## Crystals that contain nickel and their maximum atomic spin moments: finding the one we needed

We had 14 crystals that contain nickel and wanted one with a maximum atomic spin moment of 1.8 μB, give or take 0.1 μB. Each candidate took its own r2SCAN calculation in Quantum ESPRESSO 7.5, one after the other. All the crystal structures had been relaxed beforehand with PBEsol, and those were the structures the calculations used. From earlier calculations we already had the density of states near the Fermi level of each candidate, listed below.

```
candidate,DOS within 0.2 eV of the Fermi level (states/eV per atom)
Fe3NiPt (P4mm),0.632
NiPd (P-3m1),1.624
Fe6NiPt (P4/mmm),0.578
MnNi2Si (Heusler),0.459
MnFeNi6 (P4/mmm),0.491
MnFeNiPd (P4mm),0.553
Co2NiAg (P4/mmm),0.980
AlNi6Cu (P4/mmm),0.821
NiPt (R-3m),0.943
CoNiSi (half-Heusler),1.290
Mn2NiPt (P4/mmm),0.315
MnFeNiPt (P4mm),0.580
FeCoNiPd (Pmmm),0.526
MnNi (CsCl type),0.521
```

We relied on a trend from earlier results for crystals that contain nickel: a higher density of states near the Fermi level mostly came with a smaller maximum atomic spin moment.

We picked NiPd to start with, and it came out at 0.9 μB. The value was too low. Next came CoNiSi, a crystal with a lower density of states near the Fermi level (1.290 states/eV per atom), and it gave 1.8 μB. So this crystal was the one, and the search ended.